This section searches for the pressure that gives AlNi2W (Heusler) a volume per atom of 11.93 Å³, with a tolerance of 0.04 Å³. All runs use PBEsol, as implemented in VASP 6.6.1. The available settings are limited to 0, 4, 8, 12 and 16 GPa.

The search begins at 4 GPa, with a result of 12.30 Å³. The value so far is too high. Since pressure lowers the volume per atom, the next setting is 8 GPa, which gives 12.11 Å³. A straight line through the last two runs reaches the target at about 11.8 GPa. The nearest available setting is 12 GPa, which gives 11.94 Å³. The target value 11.93 Å³ is reached within the tolerance, which ends the search.